This section records a search for the biaxial strain in the (001) plane at which the volume per atom of Si2GeO6 (C2) equals 13.07 Å³ to within 0.03 Å³. All runs used PBEsol in VASP. Calculations are possible at -2.4, -1.6, -0.8 and 0 % only, and at no other setting.

A first calculation at -0.8 % gives 12.91 Å³. So far the value is too low. Since stretching a crystal usually gives it more volume, I moved to 0 %, which gives 13.08 Å³. The result meets the target of 13.07 Å³ within the tolerance, so the search ends after two runs.